The task is to find one of 13 crystals of space group P-3m1 whose effective hole mass is 0.413 mₑ, within 0.040 mₑ. The effective hole mass is obtained from calculations with PBE in CP2K 2026.2, made for a single candidate at a time.

The table below gives the band gap of every candidate, taken from earlier calculations.

```json
[
  {"candidate": "CsAg3O2", "band gap (eV)": 1.363},
  {"candidate": "Ba3ZrTi2O9", "band gap (eV)": 1.980},
  {"candidate": "AlGaCu2Se4", "band gap (eV)": 0.373},
  {"candidate": "CsAu3O2", "band gap (eV)": 1.829},
  {"candidate": "Lu2SO2", "band gap (eV)": 3.187},
  {"candidate": "Mg2PbSe2S", "band gap (eV)": 1.078},
  {"candidate": "SrCa2F6", "band gap (eV)": 6.827},
  {"candidate": "Ba3V2CdO9", "band gap (eV)": 1.367},
  {"candidate": "Cs2LiPb3I9", "band gap (eV)": 1.430},
  {"candidate": "Lu2GaInO6", "band gap (eV)": 1.188},
  {"candidate": "Sc2AlN3", "band gap (eV)": 0.395},
  {"candidate": "BaSr2Hf3O9", "band gap (eV)": 3.671},
  {"candidate": "Hf2As2S", "band gap (eV)": 0.297}
]
```

For crystals of space group P-3m1, earlier results suggest a simple guide: a larger band gap usually comes with a larger effective hole mass. The choice of candidates follows this rule.

The first candidate is CsAg3O2, whose effective hole mass comes out as 0.792 mₑ. The value is above the target, and the next candidate is therefore Hf2As2S, whose band gap of 0.297 eV is smaller. Its result is 0.269 mₑ. A linear estimate through the last two points gives a band gap of about 0.591 eV for the target. The remaining candidate closest to this is Sc2AlN3, with 0.395 eV, and the calculation gives 0.431 mₑ. This meets the target 0.413 mₑ within the tolerance, and the search among the crystals concludes after three runs.